We look for the share of Si replaced by Ge that brings the density of Si2N2O (Cmc2_1) to 4.5 g/cm³, within 0.1 g/cm³, using r2SCAN calculations in the unnamed code. Only the settings 0, 25, 50, 75 and 100 % are available for runs.

At 75 % the first run gives 4.2 g/cm³.

The result falls short of the target. A second run, at 100 %, shows the direction and gives 4.6 g/cm³.

That is within the tolerance. The search stops here, after two runs.

Interpolation between the runs puts exactly 4.5 g/cm³ at about 93.8 %.